**Crystals that contain titanium with a given mean nearest-neighbour distance**

The search seeks, among 11 crystals that contain titanium, one with a mean nearest-neighbour distance of 2.131 Å to within 0.030 Å, calculating each candidate in turn with r2SCAN in the unnamed plane-wave code. The candidates, with their known mean atomic mass:

```
candidate      structure  mean atomic mass (u)
TiNi4Ge3           Im-3m                 62.57
HfTi2NbPb4O12       Amm2                 69.40
TiAlAg2           P4/mmm                 72.65
HfTi3CN3            Amm2                 47.02
Sr2ZrTiO6          Fm-3m                 41.03
TiNbAlC           P6_3mc                 44.94
SrCaTi2O6             R3                 31.94
Zr3TiRe8            P3m1                150.93
SrCaZrTiO6         P-42c                 36.28
TiSiGe              P2/c                 49.53
Ti2NbSi4Ge2         C222                 49.58
```

Candidates are selected according to a trend among crystals that contain titanium: earlier results show that a higher mean atomic mass mostly goes with a larger mean nearest-neighbour distance.

SrCaTi2O6 is taken first and gives 1.981 Å.

Too low, so the search turns to a higher mean atomic mass, choosing TiSiGe (49.53 u), which gives 2.551 Å.

From the last two results, a linear estimate gives a mean atomic mass of about 36.57 u. The closest candidate left is SrCaZrTiO6 (36.28 u), which gives 2.093 Å.

A straight line through the last two results puts the target at a mean atomic mass of about 37.38 u. Of those left, Sr2ZrTiO6 comes nearest (41.03 u) and gives 2.143 Å.

This meets the target of 2.131 Å within the tolerance, so the crystal is the one looked for.